A search is made among 11 crystals of space group P3m1 for a density of 4.31 g/cm³, within 0.20 g/cm³. One candidate at a time is calculated, with PBEsol in VASP. Each candidate's mean atomic mass is known from the start. The values are as follows.

\begin{tabular}{lr}
\hline
candidate & mean atomic mass (u) \\
\hline
Al3InAsN3 & 39.1 \\
Mo2Si3C5 & 33.6 \\
LuCuAsI & 110.1 \\
NbC & 52.5 \\
Co5Au4Sn3 & 119.9 \\
InCuAgPd & 98.2 \\
AlCuO2 & 30.6 \\
MgZnHg2S4 & 77.4 \\
Mn2HgTe2Se & 107.4 \\
Al2Ga4As5N & 60.1 \\
Al2GaAs2N & 47.9 \\
\hline
\end{tabular}

Earlier results for crystals of space group P3m1 show that those with a higher mean atomic mass mostly have a higher density. This was used to guide the choice.

A first calculation, for Mn2HgTe2Se, gives 6.03 g/cm³. Too high. Next comes MgZnHg2S4, whose mean atomic mass is lower (77.4 u). Result: 5.56 g/cm³. Above target, so the next candidate has a lower mean atomic mass: Al2Ga4As5N at 60.1 u, giving 4.79 g/cm³. A linear estimate from the last two results places the target near a mean atomic mass of 49.3 u. The closest remaining candidate, Al2GaAs2N at 47.9 u, gives 4.24 g/cm³. This crystal meets the target. The search was completed in four runs.